The task: among 8 crystals that contain ruthenium, find one whose maximum atomic spin moment is 0.8 μB, within 0.1 μB. We run WC in Quantum ESPRESSO for one crystal at a time.

First, the mean nearest-neighbour distance of every candidate. Earlier calculations give these values:

```json
[
  {"candidate": "MnCoRuSi (F-43m)", "mean nearest-neighbour distance (Å)": 2.485},
  {"candidate": "SrRuO3 (cubic perovskite)", "mean nearest-neighbour distance (Å)": 2.121},
  {"candidate": "CoNiPtRu (Pmmm)", "mean nearest-neighbour distance (Å)": 2.566},
  {"candidate": "FeCoRuSi (F-43m)", "mean nearest-neighbour distance (Å)": 2.480},
  {"candidate": "MnCoNiRu (Pmmm)", "mean nearest-neighbour distance (Å)": 2.507},
  {"candidate": "TaRuPb2O6 (P4/mmm)", "mean nearest-neighbour distance (Å)": 2.120},
  {"candidate": "LaRu2BiO6 (R32)", "mean nearest-neighbour distance (Å)": 2.096},
  {"candidate": "CoNiPdRu (Pmmm)", "mean nearest-neighbour distance (Å)": 2.554}
]
```

We can lean on earlier results for crystals that contain ruthenium. In those, crystals with a larger mean nearest-neighbour distance mostly had a larger maximum atomic spin moment. The choice follows this trend.

We begin with FeCoRuSi and get 2.9 μB.

That is too high. So next we pick a crystal with a smaller mean nearest-neighbour distance: TaRuPb2O6, at 2.120 Å. It gives 0.6 μB.

A linear estimate through the last two points gives a mean nearest-neighbour distance of about 2.151 Å. Among the remaining crystals, SrRuO3 is nearest (2.121 Å). We get 0.8 μB.

So the search ends here, after three runs. This is the crystal we wanted.